The aim is to identify, among 12 films that contain lead, a crystal with an electron affinity of 3.475 eV within 0.040 eV, calculating the electron affinity of one candidate after another with LAK in VASP. Before these calculations, each structure was relaxed with PBEsol.

Earlier calculations give the band gap of each candidate, as listed in the table below.

| candidate | crystal structure | film | band gap (eV) |
|---|---|---|---|
| Pb3Te2Se(110) | I4/mmm | 12.7 Å | 1.36 |
| PbSe(110) | – | 9 Å, Pb at the surface | 1.51 |
| Pb5TeSe2S2(11-20) | R-3m | 8.6 Å | 1.46 |
| PbSnS2(10-10) | R-3m | 7.1 Å | 1.11 |
| CdPbTeSe(11-20) | P3m1 | 4.6 Å | 2.22 |
| Sr3Pb2S5(001) | – | 15 Å, Pb at the surface | 1.75 |
| SnPbSe2(110) | – | 9 Å, Sn at the surface | 1.20 |
| MgPbO2(100) | P4/nmm | 8.0 Å | 2.13 |
| Pb2TeSe(11-20) | R-3m | 4.4 Å | 1.54 |
| PbTe(001) | rock salt | 9.7 Å | 1.00 |
| BaPbH2Cl2(100) | – | 9 Å, Pb at the surface | 2.64 |
| Pb3SeS2(110) | I4/mmm | 9.0 Å | 1.29 |

Earlier results for films that contain lead show that those with a larger band gap mostly have a smaller electron affinity, and this guides the choice of candidates. The first candidate is Pb3SeS2(110), with a calculated electron affinity of 3.200 eV. The value is too low, which points to a smaller band gap. The next choice, PbTe(001) at 1.00 eV, yields 3.502 eV. The result lies within the allowed deviation from the target, and this crystal ends the search.